Among 10 crystals of three elements, the aim is to find one whose bulk modulus is 24.7 GPa, within 6.0 GPa. Each candidate is calculated in turn with MACE-MPA-0 using MACE 0.3.16.

Earlier calculations give the volume per atom of each candidate, as listed below.

| candidate | structure | volume per atom (Å³) |
|---|---|---|
| CuPSe | Pnma | 19.7 |
| ThGaSi | I-4m2 | 21.3 |
| TiVMn | Imma | 13.9 |
| Ca3PN | Pm-3m | 21.3 |
| TiRu3O8 | C2/m | 10.9 |
| Li6FeCl8 | Fm-3m | 18.5 |
| ZrVMn | Imma | 15.4 |
| Mg5CuO6 | Cmmm | 9.6 |
| AlGa8Ni6 | R-3 | 14.1 |
| GeSeS | I2_12_12_1 | 26.9 |

In earlier results for crystals of three elements, volume per atom and bulk modulus have mostly moved in opposite directions, a larger volume per atom going with a lower bulk modulus. This helps decide which candidate to try.

1. First, TiRu3O8 is calculated. Its bulk modulus is 215.0 GPa.
2. Since the value is too high, the search turns to a larger volume per atom, choosing ThGaSi (21.3 Å³). It gives 107.3 GPa.
3. To bring the value down, a crystal with a larger volume per atom is chosen: GeSeS, at 26.9 Å³. It gives 20.9 GPa.

This is the crystal the search was looking for, found after three runs.